This search looks for the pressure that gives Al (fcc) an elastic constant C12 of 67.7 GPa. The tolerance is 2.0 GPa. Each run uses PET-OMAD-S in UPET. Settings are fixed in advance. They are 0, 3, 6 and 12 GPa, and runs are possible at these only.

The search starts at 12 GPa. The result is 92.5 GPa. The first run used the setting at one end of the range. Its value was too high. Only settings on one side remain. The next run uses 6 GPa. It gives 85.1 GPa.

The value moved toward the target but stopped short. So the next run goes further, to 3 GPa. The result is 67.7 GPa. That is close enough to 67.7 GPa. No further runs are needed.